Selection of crystals that contain yttrium with a given maximum zone-centre phonon frequency without LO shift

Among 11 crystals that contain yttrium, a crystal with a maximum zone-centre phonon frequency without LO shift within 40.00 cm⁻¹ of 272.07 cm⁻¹ is sought. Each candidate is calculated in turn with PET-OMAD-S, using UPET 0.3.1.

The following table lists the mean atomic mass of each candidate, which is already available.

```
candidate     structure  mean atomic mass (u)
KYO2               R-3m                  40.0
YAlIn2N4           P2/m                  50.2
Y2Sc2BN5         I4/mmm                  34.9
YRh2        cubic Laves                  98.2
YAl4N5             Immm                  26.7
Y2GaSn2Bi          Amm2                 115.7
Y3Al3In2N8           Cm                  43.1
YAl2Si2           P-3m1                  39.8
YSc5N6            P-3m1                  33.1
YInB2N4            Pmm2                  35.2
LuYBiAs             R3m                 136.9
```

Earlier results for crystals that contain yttrium show that those with a higher mean atomic mass mostly have a lower maximum zone-centre phonon frequency without LO shift. This trend guides the choice of candidates.

We start with YInB2N4, which gives 1117.51 cm⁻¹.

Being above the target, this calls for a higher mean atomic mass. LuYBiAs, at 136.9 u, gives 167.53 cm⁻¹.

A linear estimate from the last two results places the target near a mean atomic mass of 125.7 u. The closest remaining candidate is Y2GaSn2Bi, at 115.7 u, with 182.40 cm⁻¹.

The result falls short of the target. The next candidate therefore has a lower mean atomic mass: YRh2 (98.2 u), which gives 271.53 cm⁻¹.

With a result inside the tolerance, this is the crystal sought, found after four runs.